Target: a transverse speed of sound of 2.47 km/s for MgSe (zinc blende), within 0.04 km/s. The setting varied is share of Se replaced by S, and the transverse speed of sound is calculated with PBEsol using GPAW. Only the following settings can be checked: 0, 25, 50 and 100 %.

The first run, at 25 %, gives 2.28 km/s.

The result falls short of the target, and a single run cannot tell which way to move. At 0 %, the second run gives 2.14 km/s.

The next setting comes from a straight line through the last two runs, which hits the target at roughly 59 %. Nearest available is 50 %, with 2.45 km/s.

That meets the target: at 50 %, the result is 2.45 km/s, after three runs in total.